**Finding the pressure that gives CdTe (wurtzite) a target elastic constant C13**

At which pressure does the elastic constant C13 of CdTe (wurtzite) come to 35 GPa, within 1 GPa? Calculations with PBEsol in VASP 6.6.1 answer the question. The data set contains runs at 0, 1.5, 3 and 4.5 GPa only.

The first run, at 0 GPa, gives 28 GPa.
A value that is too low at the outermost setting leaves only one direction open. The search therefore tries 3 GPa next and obtains 42 GPa.
From a linear estimate through the last two points, the target lies near 1.5 GPa. We take 1.5 GPa, the nearest setting, and get 35 GPa.
That matches the target of 35 GPa within the tolerance, and the search ends after three runs.